We search 14 crystals of space group P4/mmm for a transverse speed of sound of 3.275 km/s, within 0.090 km/s. Each candidate is calculated in turn with SevenNet-0 in SevenNet 0.13.0. For each candidate, the mean nearest-neighbour distance is known from earlier work. The table collects these results.

| candidate | mean nearest-neighbour distance (Å) |
|---|---|
| Y2CoSn8 | 2.991 |
| TaCo2Ag | 2.651 |
| NaBi | 3.421 |
| AlNi6Ru | 2.517 |
| MnAl2Ru | 2.586 |
| Ba2NbInO6 | 2.212 |
| ZrVN2 | 2.181 |
| Ba2ZrSnO6 | 2.272 |
| Mg6InSn | 3.171 |
| MgZnS2 | 2.583 |
| Zr2Hf2O | 2.438 |
| CdPd | 2.852 |
| TaCo2Rh | 2.634 |
| CdCo2Si | 2.449 |

The choice follows a trend seen in earlier results for crystals of space group P4/mmm. Those with a larger mean nearest-neighbour distance mostly have a lower transverse speed of sound.

Y2CoSn8 is calculated first. It gives 1.116 km/s. The result is too low. We turn to a smaller mean nearest-neighbour distance and choose ZrVN2 (2.181 Å). It yields 3.307 km/s. This crystal meets the target of 3.275 km/s. No more candidates need testing.